This section reports on a search among 8 crystals of space group R-3m that contain oxygen for one with a Fermi velocity of 3.8 ×10⁵ m/s, with a tolerance of 0.1 ×10⁵ m/s. Each candidate is calculated in turn with r2SCAN in GPAW. The mean atomic mass of each candidate is already known and is listed in the following table.

```
candidate	mean atomic mass (u)
ZnPdO2	50.95
CuAuO2	73.13
In2TeO	93.31
AlHgO2	64.89
PtSnO2	86.45
NaNiO2	28.42
NaTiO2	25.71
PtGeO2	74.93
```

Within crystals of space group R-3m that contain oxygen, earlier results suggest that the Fermi velocity is mostly higher where the mean atomic mass is higher. The candidates are chosen with this in mind.

The first candidate is PtSnO2, whose Fermi velocity comes out as 4.2 ×10⁵ m/s. As the value is too high, the search moved to a lower mean atomic mass, taking PtGeO2 (74.93 u). The outcome was 4.1 ×10⁵ m/s. The last result is too high, so a crystal with a lower mean atomic mass was taken next: AlHgO2, with a mean atomic mass of 64.89 u. It gave 3.8 ×10⁵ m/s. This crystal is therefore the one sought, and the search is concluded after three runs.